## Search over biaxial strain in the (0001) plane for a target minimum direct gap in SiGe3O8 (R-3)

Below, the biaxial strain in the (0001) plane is varied for SiGe3O8 (R-3) until its minimum direct gap lies within 0.1 eV of 1.2 eV. The calculations were done in FLEUR MaX-R8.1 with LDA. The atomic positions and cell shapes were taken from a prior relaxation with PBEsol. Keep in mind that runs exist for -2.4, -1.2, 0, +1.2 and +2.4 % only.

We start at 0 %, which gives 1.7 eV. This value is too high. With only one run we cannot tell in which direction to move, so we try +1.2 % next and get 1.5 eV. A straight line through the two latest points meets the target at roughly +3.0 %, so the next run is at the nearest available setting, +2.4 %. It yields 1.2 eV. This is within the tolerance, so the search stops here.